# Debye temperature across crystals that contain phosphorus: locating a wanted value

Which of 12 crystals that contain phosphorus has a Debye temperature of 308.14 K, within 6.00 K? We answer this by calculating the Debye temperature with PET-OMat-S+D3(BJ) in UPET 0.3.1, one candidate after the other. We start from the mean nearest-neighbour distance of the candidates, taken from earlier calculations and collected in the table below.

| candidate | mean nearest-neighbour distance (Å) |
|---|---|
| Al2GaInSbAsP2 (Cm) | 2.46 |
| CdAsP (I2_12_12_1) | 2.42 |
| Al2GaSbP2 (I-4m2) | 2.43 |
| Al5As2P3 (I-4m2) | 2.39 |
| Ga3AsP2 (Imm2) | 2.37 |
| Ga12BiSb2As3P6 (P1) | 2.41 |
| Ga3InP4 (P-4m2) | 2.39 |
| In4SbAsP2 (Pm) | 2.60 |
| Ga3SbAsP (Cm) | 2.44 |
| Ga2In4As3P3 (Cm) | 2.49 |
| In2AsP (P3m1) | 2.58 |
| Ga4Sb2AsP (P-4m2) | 2.50 |

Earlier results for crystals that contain phosphorus show that those with a larger mean nearest-neighbour distance mostly have a lower Debye temperature. This guides which candidate to try next.

1. We start with Ga3InP4, which gives 371.51 K.
2. The result is above the target. We move to a crystal with a larger mean nearest-neighbour distance, Al2GaInSbAsP2 at 2.46 Å, and obtain 292.60 K.
3. The linear estimate from the last two results is a mean nearest-neighbour distance of about 2.45 Å. We take Ga3SbAsP, the nearest candidate left with 2.44 Å, and obtain 310.62 K.

Since this matches 308.14 K within the tolerance, the search ends with this crystal.